Calculations with RPBE in GPAW 26.7.0 were made for one candidate after another, to find among 11 films that contain aluminium one with an electron affinity of 1.5 eV within 0.1 eV. The geometries used here came from an earlier relaxation with PBEsol.

Values of the band gap, taken from earlier calculations, were available for all candidates and are listed below.

```
candidate,crystal structure,film,band gap (eV)
Al2O3(0001),R-3c,17.4 Å,4.9
AlInAsP(010),Cc,4.1 Å,2.0
ScAlN2(001),I4_1/amd,8.4 Å,1.4
GaAlP2(11-20),R3m,5.8 Å,0.5
Al2Ga4BiSbP4(11-20),–,"8 Å, Bi at the surface",0.9
AlGa2Sb3(010),Imm2,13.0 Å,0.6
InAlN2(110),P4/mmm,8.8 Å,0.6
AlAs(11-20),wurtzite,4.0 Å,2.1
Al3GaO6(100),–,"12 Å, Ga at the surface",3.8
Al3BiAs2(100),I-4m2,4.2 Å,1.1
Al5Ga3B2N10(11-20),–,"8 Å, B at the surface",2.3
```

The choice of candidates followed earlier results for films that contain aluminium, in which a larger band gap mostly came with a smaller electron affinity. The first candidate was InAlN2(110), with an electron affinity of 3.0 eV. A result that high called for a larger band gap. The next candidate, Al5Ga3B2N10(11-20), with a band gap of 2.3 eV, gave 2.9 eV. The result exceeded the target, and Al2O3(0001), whose band gap was 4.9 eV, was chosen for its larger band gap. It gave 1.5 eV. With this result, the crystal that had been sought was found after three runs.